Looking for the strain along [110] under uniaxial stress that gives ZnS (zinc blende) the wanted lattice thermal conductivity at 300 K

Goal for ZnS (zinc blende): find the strain along [110] under uniaxial stress at which its lattice thermal conductivity at 300 K reaches 32.1 W/(m K), within 0.2 W/(m K). We calculate this with r2SCAN in VASP 6.6.1. The available settings are limited to 0, +1, +2 and +3 %, and the answer must be sought among these.

At 0 % the first run comes out at 35.4 W/(m K). Since the first run already used an extreme setting and its value was too high, the search can only move one way. +1 % is next and gives 33.5 W/(m K).

Drawing a straight line through the last two points puts the target near +1.7 %. So next is +2 %: 32.0 W/(m K). This falls within the tolerance of the target, and the search ends after three runs.